This section determines the shear strain between [001] and [010] for which ScGaO3 (Cm) has a mean nearest-neighbour distance of 1.938 Å, with a tolerance of 0.001 Å. The calculations were done with UPET at the PET-OMAD-S level. Calculations are available only at the following settings: 0, +1.8, +3.6 and +5.4 %.

A first calculation at +5.4 % yields 1.933 Å.

Run 1 was made at an extreme setting. Its result falls short of the target, which leaves the settings on one side as the only candidates. +3.6 % follows and yields 1.937 Å.

This meets the target of 1.938 Å within the tolerance, and the search stops here.